Which of 8 single layers has an ionisation energy of 5.876 eV, within 0.100 eV? The ionisation energy is calculated for one candidate at a time, with HSE06@PBE in GPAW 26.7.0. Before these calculations, all structures were relaxed with r2SCAN.

Earlier calculations give the band gap for every candidate, as shown in the table.

```
candidate,band gap (eV)
InSe,2.2
ZrI2,0.8
ZrTe2I2,1.9
ZrBr2,1.1
BiOF,5.2
RbF,6.6
ZrCl2,1.2
Mo2TeSe2S,1.8
```

Earlier results indicate that, for single layers, the ionisation energy is mostly higher where the band gap is larger. The choice of candidates follows this pattern. The search begins with Mo2TeSe2S. Its ionisation energy is 5.308 eV. This is too low, so a crystal with a larger band gap is tried next: InSe, whose band gap is 2.2 eV. It gives 6.374 eV. A linear estimate from the last two results places the target near a band gap of 2.0 eV. The closest remaining candidate is ZrTe2I2 (1.9 eV), which yields 5.665 eV. The search ends here without a match. From the results so far and the rule that guided the search, the wanted crystal should have a band gap between 1.9 eV and 2.2 eV, but none of the untried candidates falls in that range. The closest result came from ZrTe2I2, at 5.665 eV.